## Identifying a crystal with a given Fermi velocity among crystals that contain tantalum

We search 10 crystals that contain tantalum for one with a Fermi velocity of 7.078 ×10⁵ m/s to within 0.200 ×10⁵ m/s. Candidates are calculated one after another using rev-vdW-DF2 in VASP. The geometries were taken from a preceding relaxation with PBEsol.

The table below lists the known mean atomic mass of every candidate.

| candidate | structure | mean atomic mass (u) |
|---|---|---|
| TaPC2 | R3m | 59.0 |
| HfTaC2 | R-3m | 95.9 |
| TaNbC2 | P-6m2 | 74.5 |
| TaW2 | Fmmm | 182.9 |
| TaC | zinc blende | 96.5 |
| TiTaC2 | R-3m | 63.2 |
| TaGe | NiAs type | 126.8 |
| TaAl3 | I4/mmm | 65.5 |
| TaW3 | Cmmm | 183.1 |
| TaMoN2 | P-3m1 | 76.2 |

Among crystals that contain tantalum, a higher mean atomic mass has mostly gone together with a higher Fermi velocity in earlier results, and the choice of candidates is guided by this. We start with TaMoN2, which gives 6.201 ×10⁵ m/s. With the result below the target, we continue with TaC, whose mean atomic mass is higher at 96.5 u. It gives 6.957 ×10⁵ m/s. This value agrees with the target of 7.078 ×10⁵ m/s within the tolerance, so this crystal is the one looked for.